The question is which of 8 crystals of space group I-4 has a formation energy of -2.720 eV/atom, within 0.090 eV/atom. To answer it, the formation energy is calculated with PBEsol in the unnamed code, one candidate after the other.

The candidates and their known values of the mean atomic mass are given below.

| candidate | mean atomic mass (u) |
|---|---|
| AlPO4 | 20.33 |
| Ga2CdO4 | 45.12 |
| CaAlGaSe4 | 64.67 |
| Be2SiSnP4 | 36.09 |
| CsP4F13 | 27.99 |
| Si2Ge4SnPb | 84.07 |
| YV2InO8 | 36.13 |
| In5As4P | 90.48 |

Earlier results for crystals of space group I-4 show that those with a higher mean atomic mass mostly have a higher formation energy. This guides the choice of candidates. First in line is YV2InO8, with a calculated value of -2.553 eV/atom. Too high. A lower mean atomic mass should help, so Be2SiSnP4 (36.09 u) comes next and yields -0.298 eV/atom. The result for Be2SiSnP4 moved away from the target, against the rule of thumb, so the mean atomic mass does not account for everything. The search goes on. To bring the value down, the search moves to a lower mean atomic mass. With 20.33 u, AlPO4 is chosen, and it gives -2.687 eV/atom. With this result, the search has found its crystal after three runs.